Goal: a shear modulus of 71.8 GPa, within 2.0 GPa, among 11 crystals of space group P4/mmm. One candidate per run, calculated with CHGNet 0.3.0 in the chgnet package. The table lists the mean nearest-neighbour distance for each candidate, taken from earlier calculations.

```
candidate   mean nearest-neighbour distance (Å)
TiAg2MoO6                                  2.07
La2ScFeO6                                  2.16
Sr2TiMnO6                                  2.10
La2TiNiO6                                  2.09
La2AlRuO6                                  2.07
Re2MoO9                                    1.89
Ba2VNiO6                                   2.10
MoTe2O9                                    1.92
ZnSnPF                                     2.37
La3Al2FeO9                                 2.07
VPbNO2                                     2.10
```

In earlier results on crystals of space group P4/mmm, mean nearest-neighbour distances and shear moduli mostly move in opposite directions, a larger mean nearest-neighbour distance going with a lower shear modulus. The search relies on this.

The first candidate is La3Al2FeO9, with a shear modulus of 87.2 GPa.

The result lies above the target, so the search moves to a larger mean nearest-neighbour distance. Sr2TiMnO6, at 2.10 Å, gives 73.0 GPa.

Sr2TiMnO6 meets the target with 73.0 GPa.